To find a minimum direct gap of 1.305 eV within 0.040 eV among 16 sheets that contain selenium, we calculated the candidates one at a time with PBE+D3(BJ) in GPAW 26.7.0.

The mean nearest-neighbour distance of every candidate is already known from earlier calculations:

| candidate | form | mean nearest-neighbour distance (Å) |
|---|---|---|
| Ga4SeS3 | 3 layers | 2.3763 |
| ScSb3Te4Se2 | single layer | 2.8313 |
| SiSeS | parallel, Se over S | 2.3744 |
| In2SeS | parallel, Se over a hollow | 2.5932 |
| WMoSe3S | 2 layers | 2.4689 |
| ZrSeS | parallel, S over Zr | 2.5979 |
| Ga5InSe6 | single layer | 2.4879 |
| BiAsTeSe2 | single layer | 2.8286 |
| SnSe2 | parallel, Se over Sn | 2.7232 |
| Sn2Se3S | 3 layers | 2.6621 |
| HfSe2 | turned 180°, Se over Se | 2.6907 |
| PtSn2Se4S2 | single layer | 2.5423 |
| Bi2Te2Se | turned 180°, Te over Bi | 3.0487 |
| PtSeS | parallel, S over Se | 2.4438 |
| BiSbTeSe2 | turned 180°, Se over Se | 2.8959 |
| SbAsTeSe2 | turned 180°, Se over As | 2.7703 |

Among sheets that contain selenium, a larger mean nearest-neighbour distance has mostly gone with a smaller minimum direct gap in earlier results, and the search uses that as a guide. Starting with Sn2Se3S, we get 0.802 eV. That is too low, so next comes a crystal with a smaller mean nearest-neighbour distance: Ga4SeS3, at 2.3763 Å. It gives 1.547 eV. Drawing a straight line through the last two points, the target should sit near a mean nearest-neighbour distance of 2.4691 Å. WMoSe3S is nearest among those left, with 2.4689 Å, and comes out at 1.289 eV. With 1.289 eV, WMoSe3S reaches the target. It took three runs.